Using PBEsol in VASP, we search for the share of S replaced by Te at which the density of ZnS (zinc blende) equals 5.350 g/cm³, give or take 0.070 g/cm³. Since calculations could be done at 0, 25, 50, 75 and 100 % only, the question must be answered among these values.

A first calculation at 0 % yields 4.208 g/cm³.
Too low at the outermost setting: the remaining candidates all lie on one side. Moving to 25 %, we obtain 4.737 g/cm³.
Drawing a straight line through the last two results, we expect the target near 54 %. We therefore run at 50 %, the closest available setting, and obtain 5.162 g/cm³.
Moving in the same direction again, to 75 %, gives 5.487 g/cm³.
No available setting meets the tolerance. The neighbouring settings 50 % and 75 % bracket 5.350 g/cm³, yet both miss it. 75 % comes closest, with 5.487 g/cm³, and linear interpolation puts the target at roughly 64 %.